# Matching a target elastic constant C33 among crystals of space group P3m1 that contain sulfur

This search uses optB88-vdW in CP2K to calculate the elastic constant C33 of 12 crystals of space group P3m1 that contain sulfur, one at a time, until one comes to 47.0 GPa within 2.0 GPa. Each candidate's formation energy is available from earlier work, summarised here:

| candidate | formation energy (eV/atom) |
|---|---|
| SiSeS | -0.445 |
| SnSeS | -0.372 |
| BaTiS3 | -1.596 |
| Sn3Se5S | -0.319 |
| WSnSe2S2 | -0.339 |
| BaZrS3 | -1.871 |
| Ti3Se5S | -1.271 |
| WMoSe2S2 | -0.840 |
| Zn3HgSeS3 | -0.716 |
| NbWSe2S2 | -0.936 |
| MoSeS | -0.612 |
| ZrSeS | -1.622 |

Earlier results for crystals of space group P3m1 that contain sulfur show that those with a higher formation energy mostly have a lower elastic constant C33, which helps guide the choice.

First up is Sn3Se5S, which gives 28.1 GPa.

Too low, so the next pick has a lower formation energy. That is Zn3HgSeS3, at -0.716 eV/atom, and it comes out at 118.7 GPa.

A straight line through the last two results puts the target at a formation energy of about -0.402 eV/atom. Of the crystals left, SnSeS comes nearest, at -0.372 eV/atom, and gives 30.4 GPa.

By a straight line through the two latest points, the target corresponds to a formation energy of about -0.437 eV/atom. We pick SiSeS, at -0.445 eV/atom, and get 37.1 GPa.

Since the value falls short, we turn to MoSeS, with a lower formation energy of -0.612 eV/atom. The result is 47.6 GPa.

This is the crystal we were looking for, found after five runs.